The film height of ZrHf2Se4S2 (single layer) was to be brought to 3.287 Å, within 0.007 Å, by choice of the biaxial strain in its plane. The runs used MACE-MPA-0+D3(BJ) in MACE. Runs were possible only at the following settings: -2, -1, 0, +1 and +2 %.

The first run, at 0 %, gave 3.218 Å. The value was too low. With only one run, the direction was unknown, so a second run followed at +1 %, giving 3.184 Å.

A straight line through the last two runs reached the target at about -2.0 %. The nearest setting available, -2 %, gave 3.287 Å. The value lay within the tolerance, which ended the search.